The task is to find the thickness of a hydrogen-capped film with (110) faces that gives SiGe2Sn (I-42d) a minimum direct gap of 1.525 eV. The result may differ from the target by 0.050 eV. Each run uses PBEsol in SIESTA. The only settings that can be computed are 4.1, 6.2, 8.2 and 10.3 Å.

The first run is at 4.1 Å. It gives 2.107 eV. With the starting setting at the edge of what is available and its result above the target, the search can only proceed in one direction. It moves to 6.2 Å, where the calculation returns 1.526 eV. That meets the target of 1.525 eV. No further runs are needed.